Find the strain along [1-100] under uniaxial stress for which the volume per atom of WS2 (R3m) equals 18.21 Å³, within 0.01 Å³. The calculations use optB88-vdW and run in CP2K. Only the following settings can be computed: -2.4, -1.6, -0.8 and 0 %.

We start at 0 %. The result is 18.28 Å³. The value so far is too high. We know that stretching a crystal usually gives it more volume. So the next setting is -1.6 %, on the side this points to. It gives 18.12 Å³.

A linear estimate from the last two runs gives about -0.70 %. The nearest available setting is -0.8 %. There we get 18.20 Å³. The target of 18.21 Å³ is reached within the tolerance. The search ends after three runs.